## Setting the lattice parameter c of TiNbMo4 (P2/m) by variation of pressure

Calculations (r2SCAN, VASP) are used to find at which pressure the lattice parameter c of TiNbMo4 (P2/m) equals 7.6735 Å, to within 0.0030 Å. No settings other than 0, 1.5, 3 and 6 GPa can be run.

The first run is made at 0 GPa. Result: 7.7078 Å. Because pressure usually shortens the lattice parameters, and the value obtained so far is too high, the search was moved to 3 GPa. This run gave 7.6752 Å. The result lies within the tolerance of the target, so the search was ended after two runs.